Searching crystals of space group P-4m2 for a target band gap

Here I try to find, out of 8 crystals of space group P-4m2, one whose band gap is 3.263 eV within 0.080 eV. Each candidate is calculated separately with r2SCANh in VASP. All structures come from an earlier relaxation with PBEsol. The table gives the known mean atomic mass of each candidate.

\begin{tabular}{lr}
\hline
candidate & mean atomic mass (u) \\
\hline
Zn2SeS & 60.4 \\
Zn2TeSe & 84.3 \\
MgZnO2 & 30.4 \\
GaInAs2 & 83.6 \\
ScInN2 & 46.9 \\
CaZnO2 & 34.4 \\
Li2ZnCdAs2 & 56.9 \\
CdHgS2 & 94.3 \\
\hline
\end{tabular}

I chose candidates with this in mind: among crystals of space group P-4m2, earlier results show that the band gap is mostly smaller where the mean atomic mass is higher. For GaInAs2, the first candidate, I get 0.811 eV. The last result falls short, so I turn to MgZnO2, whose mean atomic mass of 30.4 u is lower. This gives 3.390 eV. The last two results, joined by a straight line, suggest a mean atomic mass of about 33.0 u. I take CaZnO2 (34.4 u) as the nearest candidate left and get 2.548 eV. I am ending the search without a match. From the results so far and the rule that guided the search, the crystal I want should have a mean atomic mass between 30.4 u and 34.4 u, but none of the untried candidates falls in that range. The closest result was that of MgZnO2, at 3.390 eV.